We search for the pressure that brings the minimum direct gap of K2Se (antifluorite) to 2.26 eV. The tolerance is 0.03 eV. All runs use PBE in VASP 6.6.1. The runs are limited to 0, 1, 2 and 3 GPa.

The search begins with a run at 0 GPa, which gives 2.20 eV. The first run sat at the edge of the available settings. Its value came out too low. All remaining candidates lie on one side, and 2 GPa is next. It yields 2.50 eV.

The target lies between the results at 0 GPa and 2 GPa. The next run is at 1 GPa, between the two. It gives 2.36 eV. Between 0 GPa and 1 GPa the result passes the target of 2.26 eV. Still, neither setting comes within the tolerance. We report 0 GPa, with 2.20 eV, as the closest. The target would be reached at about 0.4 GPa on a straight line between them.

The table below lists all runs in the order they were made.

```
pressure (GPa)  minimum direct gap (eV)
0                                  2.20
2                                  2.50
1                                  2.36
```